The aim of this series is to determine at which share of In replaced by Al the Poisson's ratio of InN (zinc blende) reaches 0.2418, within 0.0030. Calculations with r2SCAN in the unnamed plane-wave code are used to answer this. The runs are restricted to 25, 50, 75 and 100 %, and no other settings are available.

The initial run was made at 50 % and produced 0.2892.
The value exceeds the target, but from one run it cannot be told which way to go. A second calculation at 75 % was carried out for this reason and yielded 0.2674.
The last step went in the right direction but not far enough, so the next run was made further on, at 100 %. It gave 0.2401.
The target of 0.2418 is thus reached at 100 %, where the value is 0.2401.